### Tuning the maximum zone-centre vibration frequency of SiGe (zinc blende) through the share of Si replaced by Pb

To find the share of Si replaced by Pb at which SiGe (zinc blende) attains a maximum zone-centre vibration frequency of 348.0 cm⁻¹, within 9.0 cm⁻¹, we performed a series of AM05 calculations with SIESTA 5.4.2. Since runs are possible only at 0, 25, 50, 75 and 100 %, the answer is restricted to these values.

The search started from 0 %, which gives a value of 412.2 cm⁻¹. With the first run at the edge of the range giving too high a value, the search could continue in one direction only, and the run at 50 % then gave 352.8 cm⁻¹. The result is thus within the tolerance, and the search concluded after two runs in total.